**Adjusting pressure to reach a given mean nearest-neighbour distance in InTlPN (R3m)**

The pressure that brings the mean nearest-neighbour distance of InTlPN (R3m) to 2.317 Å ± 0.002 Å is sought, using PBEsol in VASP 6.6.1. Only the following settings are available for runs: 0, 1.5, 3 and 6 GPa.

The search begins at 0 GPa, with a result of 2.324 Å.

The current value is too high, and pressure usually brings the atoms closer together. The search therefore moves to 1.5 GPa. The result there is 2.312 Å. Look at 0 GPa and 1.5 GPa. No other setting lies between them. The target of 2.317 Å falls between their results. But both results miss the tolerance. So the search ends with 1.5 GPa as the closest, at 2.312 Å. Drawing a straight line between the two results gives about 0.9 GPa.